Matching a set mean nearest-neighbour distance among crystals of space group Pmm2

Which of 8 crystals of space group Pmm2 has a mean nearest-neighbour distance of 2.760 Å, within 0.020 Å? The mean nearest-neighbour distance is calculated with PET-MAD-S 1.6 in UPET, one candidate at a time.

The candidates and their known mean atomic masses:

\begin{tabular}{lr}
\hline
candidate & mean atomic mass (u) \\
\hline
HfTaNb2Si4 & 82 \\
GaTlAsP & 95 \\
HfTi & 113 \\
BaCaAu2Si2 & 105 \\
AlIn3SbAs3 & 90 \\
YGaH2Se2 & 53 \\
MgZnO2 & 30 \\
AlIn3SbN3 & 67 \\
\hline
\end{tabular}

Earlier results show a pattern for crystals of space group Pmm2. Those with a higher mean atomic mass mostly also have a larger mean nearest-neighbour distance, which guides the next pick.

The first candidate is HfTaNb2Si4. Its mean nearest-neighbour distance comes out at 2.606 Å.

Too low. Next comes GaTlAsP, with a higher mean atomic mass of 95 u, giving 2.478 Å.

The rule of thumb fails for GaTlAsP, whose result moved off target. Since mean atomic mass is not all that counts, more candidates follow. To bring the value up, HfTi follows, whose mean atomic mass of 113 u is higher. Result: 2.829 Å.

A straight line through the last two results puts the target at a mean atomic mass of about 109 u. Of those left, BaCaAu2Si2 comes nearest (105 u) and gives 2.747 Å.

With this result the search is complete: this crystal meets 2.760 Å.